# Tuning the in-plane stress of Cs3Rb (Fm-3m) by biaxial strain in the (111) plane

For Cs3Rb (Fm-3m), we look for the biaxial strain in the (111) plane that gives an in-plane stress of 0.09 GPa within 0.01 GPa, using PBEsol calculations in ABINIT 10.8.3. We restrict the calculations to the settings -2, -1, +1 and +2 %, since the setup admits no others.

At −2 %, the first calculation yields −0.11 GPa. So far the value is too low. We know that more stretching needs more tensile stress. The next run therefore uses −1 % and returns −0.05 GPa. Drawing a straight line through the last two results, we expect the target at about +1.3 %. The run at +1 %, the nearest setting, yields 0.05 GPa. From a linear estimate through the last two points, the target lies at about +1.8 %. At the nearest setting, +2 %, we find 0.10 GPa. This lies within the tolerance, and the search ends after four runs.